WS2 (single layer): finding the biaxial strain in its plane that gives the wanted minimum direct gap

We want the minimum direct gap of WS2 (single layer) to be 1.4 eV, give or take 0.1 eV. The setting we change is the biaxial strain in its plane. Each run is a PBEsol calculation in VASP. The calculations can be done at 0, +1, +2 and +4 %. No other settings are available.

At +2 %, the first run gives 1.7 eV. That is too high. One run does not tell us which way to go, so we try a second setting, +1 %. It gives 1.8 eV. From the last two runs, a linear estimate puts the target at about +5.0 %. We take +4 %, the closest available. It gives 1.4 eV. That is within the tolerance, so the search stops here.